The biaxial strain in the (0001) plane is sought at which the volume per atom of TiCo6Mo (P-6m2) comes to 11.23 Å³ (tolerance 0.04 Å³). Method: PBEsol in the unnamed plane-wave code. Runs can be made at -2.4, -1.2, 0, +1.2 and +2.4 % only.

First, at 0 %, the result is 11.02 Å³. Stretching a crystal usually gives it more volume. With the value too low, the search moves to +2.4 %, which gives 11.40 Å³. A straight line through the last two runs reaches the target near +1.3 %. The nearest available setting, +1.2 %, gives 11.21 Å³. This lies within the tolerance. Done after three runs.

Each run described so far appears below, first to last.

| strain (%) | volume per atom (Å³) |
|---|---|
| 0 | 11.02 |
| 2.4 | 11.40 |
| 1.2 | 11.21 |